**Matching a set Debye temperature among crystals that contain strontium**

The question is which of 12 crystals that contain strontium reaches a Debye temperature of 320.70 K, within 10.00 K. Candidates are calculated one after another using PBE in VASP.

Mean nearest-neighbour distance of each candidate, from earlier calculations:

```
candidate,mean nearest-neighbour distance (Å)
BaSrHf2O6 (Fm-3m),2.2582
Sr4Bi2O (I4/mmm),2.9047
BaSrTiSnO6 (Pmm2),2.1315
BaSrZr2O6 (Pmm2),2.2417
SrCaSn2O6 (Fm-3m),2.2142
Sr3CdF8 (Pm-3m),2.4593
Sr2HfTiO6 (P4mm),2.1025
SrZr2SnO6 (P4/mmm),2.2566
SrNbAsO6 (P312),1.9657
Sr2HfGeO6 (Fm-3m),2.1145
BaSrZr2O6 (P4/mmm),2.2668
SrAgN (P4_2/mmc),2.2765
```

Earlier results for crystals that contain strontium show that those with a larger mean nearest-neighbour distance mostly have a lower Debye temperature. This guides the choice.

First candidate: BaSrHf2O6, with a Debye temperature of 488.34 K.

That is too high, so the next candidate should have a larger mean nearest-neighbour distance: Sr3CdF8, with 2.4593 Å, which gives 322.71 K.

Found after two runs: this crystal is within the tolerance of the target value.